Calculations with PBE, run in VASP, are used to find the strain along [0001] under uniaxial stress at which AlN (wurtzite) has a transverse strain of -0.34 % to within 0.04 %. Calculations are restricted to -2, -1, +1 and +2 %, with no values in between.

At +1 %, the first result is -0.19 %. +2 % is chosen next because the value is too high and a crystal that is stretched in one direction usually shrinks across it. It gives -0.36 %. That is close enough to -0.34 %, and the search finishes here. By interpolation between the runs, the setting for exactly -0.34 % is about +1.88 %.